Here the question is at what biaxial strain in the (10-10) plane the band gap of GaInO3 (R3c) comes to 3.351 eV within 0.010 eV, and it is answered by HSE06@PBE calculations run in GPAW. Prior to computing the properties, each structure was relaxed with PBEsol. Runs are restricted to -1, 0, +1 and +2 %.

Starting at 0 %, the calculation yields 3.312 eV. Because the value is too low and one point alone gives no direction, the next run is placed at +1 %. It yields 3.210 eV. Because the previous change moved the result away from the target, the setting is taken to the opposite side, -1 %, giving 3.381 eV. Between the adjacent settings -1 % and 0 % the results enclose 3.351 eV without either lying within the tolerance. A linear estimate between them gives about -0.6 %. The closest of the computed results is 3.381 eV, obtained for -1 %.